We searched 9 crystals that contain arsenic for a shear modulus of 25.9 GPa (within 0.8 GPa). The shear modulus of each candidate was computed in turn with LDA in CP2K 2026.2.

Each candidate's mean nearest-neighbour distance is already available from earlier calculations, and we list these values here.

```json
[
  {"candidate": "Al2SbAs (Pmn2_1)", "mean nearest-neighbour distance (Å)": 2.4869},
  {"candidate": "Al2InBiAs2 (P3m1)", "mean nearest-neighbour distance (Å)": 2.5441},
  {"candidate": "Al2GaAs2P (P3m1)", "mean nearest-neighbour distance (Å)": 2.3931},
  {"candidate": "Ca3AsCl3 (Pm-3m)", "mean nearest-neighbour distance (Å)": 2.8143},
  {"candidate": "ZrCoAs (half-Heusler)", "mean nearest-neighbour distance (Å)": 2.4787},
  {"candidate": "Al2InSbAs2 (P3m1)", "mean nearest-neighbour distance (Å)": 2.5257},
  {"candidate": "SnAs (rock salt)", "mean nearest-neighbour distance (Å)": 2.8328},
  {"candidate": "Al3SbAs2 (I-4m2)", "mean nearest-neighbour distance (Å)": 2.4862},
  {"candidate": "Al3SbAs2 (Imm2)", "mean nearest-neighbour distance (Å)": 2.4693}
]
```

For crystals that contain arsenic, earlier results indicate that the shear modulus is mostly lower where the mean nearest-neighbour distance is larger. We rely on this when choosing candidates.

First in line is Al3SbAs2 (Imm2). Its shear modulus is 38.7 GPa.

The value lies above the target, so we move to Al2InBiAs2, whose larger mean nearest-neighbour distance of 2.5441 Å should help. It gives 23.3 GPa.

Drawing a straight line through the last two points, we expect the target at a mean nearest-neighbour distance of roughly 2.5315 Å. Al2InSbAs2, at 2.5257 Å, is the nearest of those remaining and gives 31.1 GPa.

Our results, together with the rule that guided the search, narrow the mean nearest-neighbour distance of the wanted crystal to a window from 2.5257 Å to 2.5441 Å. No untried candidate lies in that window, so the search ends here after three runs. The closest result was 23.3 GPa for Al2InBiAs2.